The aim is to identify which of 13 crystals of space group C2 has a longitudinal speed of sound of 3.101 km/s, within 0.200 km/s. The longitudinal speed of sound is calculated for one candidate at a time with PET-OMat-S in UPET. Values of volume per atom from earlier calculations are given for all candidates in the following table.

\begin{tabular}{lr}
\hline
candidate & volume per atom (Å³) \\
\hline
Zr2HfO6 & 25.3 \\
V4Pd5Pt3 & 14.5 \\
ZnCuAgSnSe4 & 25.5 \\
In2Cu2SeS3 & 22.6 \\
Ga2Cu2SeS3 & 19.9 \\
In2Cu2TeS3 & 23.8 \\
Cd2HgTeSeS & 30.9 \\
Ti3GeO8 & 24.0 \\
Ti4Al3Si4Ge & 15.2 \\
ScAlCdTe2S2 & 30.7 \\
TaNb3P4 & 16.1 \\
CoCu2SnS4 & 19.8 \\
Mg3ZnC4N8 & 14.1 \\
\hline
\end{tabular}

In earlier results for crystals of space group C2, the volume per atom and the longitudinal speed of sound mostly move in opposite directions: a larger volume per atom goes with a lower longitudinal speed of sound. This trend is used in selecting the next candidate.

A first calculation for Ti4Al3Si4Ge gave a longitudinal speed of sound of 6.988 km/s. To bring the value down, the search moved to a larger volume per atom: ScAlCdTe2S2, with 30.7 Å³, gave 3.224 km/s. This crystal reproduces 3.101 km/s within the tolerance and is therefore the one that was looked for.